The task is to find, among 10 crystals of space group P-43m, one whose elastic constant C12 equals 52 GPa to within 3 GPa. Candidates are calculated one after another with PET-OMAD-S, using UPET.

The following table gives the mean nearest-neighbour distance for every candidate, taken from earlier calculations.

| candidate | mean nearest-neighbour distance (Å) |
|---|---|
| Al4Sb3As | 2.56 |
| Mg4HfN4 | 2.11 |
| Al4As3P | 2.41 |
| Na3LiCl4 | 2.49 |
| K4TiSe4 | 2.78 |
| Ga4SbP3 | 2.41 |
| Mg3Cu3Bi4 | 2.75 |
| In4Sb3P | 2.68 |
| HfNb3C4 | 2.09 |
| Na3LiBr4 | 2.65 |

Earlier results for crystals of space group P-43m show that those with a larger mean nearest-neighbour distance mostly have a lower elastic constant C12, and this guides the choice among the candidates. The search starts with Na3LiBr4, which gives 14 GPa. Since the value is too low, the next candidate should have a smaller mean nearest-neighbour distance. Al4As3P, with 2.41 Å, gives 54 GPa. The result identifies this crystal as the one sought, which concludes the search.